Finding the biaxial strain in the (010) plane that gives MgZnO2 (Pmmn) a chosen minimum direct gap

The task is to find the biaxial strain in the (010) plane at which MgZnO2 (Pmmn) has a minimum direct gap of 4.59 eV, within 0.02 eV, using HSE06@PBE in GPAW 26.7.0. Before these calculations, all structures had been relaxed with PBEsol. The choice is limited to -2, -1, 0, +1 and +2 %, since runs are possible only there.

The first result, at -2 %, is 4.92 eV. At the first setting, which lies at one end of those available, the value is too high. It follows that the next candidate is 0 %. This run gives 4.77 eV.

Through the last two results, a straight line meets the target at about +2.4 %, so the next run is at +2 %. It gives 4.58 eV. That lies close enough to the target of 4.59 eV, and the search stops here.